Finding the strain along [100] under uniaxial stress that gives Al2GaN3 (Immm) a chosen static permittivity

PBEsol calculations in VASP are used to find the strain along [100] under uniaxial stress at which the static permittivity of Al2GaN3 (Immm) equals 26.20 to within 0.10. Runs are available at -0.8, 0, +0.8 and +1.6 % and at no other settings.

The search opens with a run at 0 %, which gives 25.28. The value lies below the target. One point does not show the direction of change, so we try -0.8 % next and get 24.75. Drawing a straight line through the last two points puts the target near +1.39 %. We run the closest available setting, +1.6 %, and obtain 27.56. From the last two results, a linear estimate places the target at roughly +0.44 %. The run at +0.8 %, the nearest available setting, yields 26.20. That is within the tolerance, and the search stops here, after four runs in total.